BaInAuAs2 (P3m1), maximum zone-centre phonon frequency without LO shift. Want 199 cm⁻¹, within 1 cm⁻¹. Will scan strain along [0001] under uniaxial stress. PBEsol calculations in VASP 6.6.1. We can compute at -3, -1.5, 0, +1.5 and +3 % and at no other settings.

Started at +1.5 %. Result: 193 cm⁻¹.

Under the target. A second setting is needed, 0 %. Result is 199 cm⁻¹.

This is within the tolerance of the target. The search ends.